For SrPb3 (Cu3Au type), we look for the share of Pb replaced by Sn at which the density comes to 7.34 g/cm³ within 0.10 g/cm³. All runs use PBE and are done in VASP. Runs can be done at 0, 33.3, 66.7 and 100 %, but not at any setting in between or beyond.

We start at 0 % and get 9.12 g/cm³. The first run used the setting at one end of the range, and its value came out too high. That leaves only settings on one side, so the next run uses 33.3 %. It gives 8.25 g/cm³. Drawing a straight line through the last two points puts the target near 68 %, so we run at 66.7 %, the closest setting available, and get 7.33 g/cm³. That is close enough to the target of 7.34 g/cm³, so the search ends after three runs.